**Setting the volume per atom of MgAg (CsCl type) with the pressure: a worked example**

Our task concerns MgAg (CsCl type). We look for the pressure at which its volume per atom is 15.5 Å³, within 0.1 Å³. The calculations use LDA and run in SIESTA. Keep in mind that only a few settings are available. They are 0, 2.5, 5 and 10 GPa.

The first run is at 0 GPa. It gives 17.0 Å³. The current value is too high. Here the physics helps, since pressure lowers the volume per atom. The next setting is therefore 2.5 GPa. It gives 16.5 Å³. The last step went the right way. It did not go far enough. So we continue to 5 GPa, which gives 16.1 Å³. A straight line through the two latest points crosses the target at roughly 8.8 GPa. So we go to 10 GPa, the nearest setting. This gives 15.5 Å³. That is what we wanted. The target of 15.5 Å³ is reached within the tolerance, and the search ends after four runs.